This section shows how the pressure needed for a volume per atom of 34.2 Å³ in AgInTe2 (I-42d) can be found by calculation. We accept a deviation of 0.2 Å³ and use MACE-MPA-0 in MACE 0.3.16. The calculations can be carried out only at the following settings: 0, 1, 2, 3 and 4 GPa.

We begin at 0 GPa and obtain 35.1 Å³.

The value so far is too high. We know that pressure lowers the volume per atom, so the next setting to try is 1 GPa. It gives 34.2 Å³.

This lies within the tolerance, and we stop the search at this point.